Which of the crystals that contain bismuth has the band gap we want

Which of these 15 crystals that contain bismuth has a band gap of 2.86 eV, within 0.10 eV? We find out by calculating band gap for one candidate after another with HSE06 in VASP. All structures had already been relaxed with PBE before these calculations.

The table below gives the mean atomic mass for all candidates, known in advance.

\begin{tabular}{lrr}
\hline
candidate & structure & mean atomic mass (u) \\
\hline
LiScBi2O7 & C2 & 52.90 \\
K2CuBiCl6 & Fm-3m & 56.34 \\
Zr2Co2BiSb & P-4m2 & 105.18 \\
Cs2InBiCl6 & Fm-3m & 80.23 \\
VBiN2F2 & Cmmm & 54.32 \\
AlBiO4 & P3\_221 & 49.99 \\
BaAgBi & P6\_3/mmc & 151.39 \\
NaLi2Bi3S6 & C2/m & 71.35 \\
NaBiBr2F2 & P4mm & 71.63 \\
Sc2BiSbTe4Se2 & Pm & 108.90 \\
Li2BiSbS4 & Pmma & 59.11 \\
InFe2BiO6 & R3 & 53.15 \\
BaNaTiBiO6 & F-43m & 51.32 \\
Bi2SO2 & I4/mmm & 96.40 \\
La2BiClF2 & P4mm & 93.37 \\
\hline
\end{tabular}

In crystals that contain bismuth, the trend from earlier results is that the band gap is mostly smaller where the mean atomic mass is higher. We'll let that guide the choice.

The first candidate is Sc2BiSbTe4Se2, which gives 0.90 eV.

This is too low. A crystal with a lower mean atomic mass is next. This is AlBiO4, with a mean atomic mass of 49.99 u. It gives 2.80 eV.

This one meets the target of 2.86 eV within the tolerance, which makes it the crystal we were after.